**Target work function: candidates from films that contain arsenic**

Which of these 12 films that contain arsenic comes to a work function of 4.0 eV within 0.1 eV? Candidates are taken one at a time, with PBE calculations in VASP 6.6.1.

From earlier work, the mean nearest-neighbour distance of each candidate is as follows.

```json
[
  {"candidate": "Cr3Sb2As(10-10)", "crystal structure": "–", "film": "10 Å, As at the surface", "mean nearest-neighbour distance (Å)": 2.66},
  {"candidate": "AlAs(001)", "crystal structure": "rock salt", "film": "10.6 Å", "mean nearest-neighbour distance (Å)": 2.56},
  {"candidate": "LaAs(001)", "crystal structure": "rock salt", "film": "9.3 Å", "mean nearest-neighbour distance (Å)": 3.04},
  {"candidate": "Ni4As2ICl(11-20)", "crystal structure": "–", "film": "8 Å, Cl at the surface", "mean nearest-neighbour distance (Å)": 2.34},
  {"candidate": "Ni2Sb3As(100)", "crystal structure": "–", "film": "10 Å, As at the surface", "mean nearest-neighbour distance (Å)": 2.43},
  {"candidate": "AlIn2As3(001)", "crystal structure": "–", "film": "8 Å, In at the surface", "mean nearest-neighbour distance (Å)": 2.65},
  {"candidate": "CoPdAs(001)", "crystal structure": "Pnma", "film": "10.4 Å", "mean nearest-neighbour distance (Å)": 2.39},
  {"candidate": "Cu2As(001)", "crystal structure": "P4/nmm", "film": "11.9 Å", "mean nearest-neighbour distance (Å)": 2.54},
  {"candidate": "Ta2AsP(11-20)", "crystal structure": "P-6m2", "film": "5.0 Å", "mean nearest-neighbour distance (Å)": 2.55},
  {"candidate": "SrIn2As2(11-20)", "crystal structure": "P6_3/mmc", "film": "6.5 Å", "mean nearest-neighbour distance (Å)": 2.73},
  {"candidate": "Mn2As(001)", "crystal structure": "P4/nmm", "film": "12.6 Å", "mean nearest-neighbour distance (Å)": 2.47},
  {"candidate": "LaYAs2(001)", "crystal structure": "–", "film": "12 Å, La at the surface", "mean nearest-neighbour distance (Å)": 2.91}
]
```

For films that contain arsenic, earlier data show a smaller work function mostly accompanying a larger mean nearest-neighbour distance. That trend informs which candidate comes next. First up is Cu2As(001), which gives 4.8 eV. Above target, hence a candidate with a larger mean nearest-neighbour distance: SrIn2As2(11-20), with 2.73 Å, giving 4.0 eV. That matches the target of 4.0 eV. Search closed after two runs.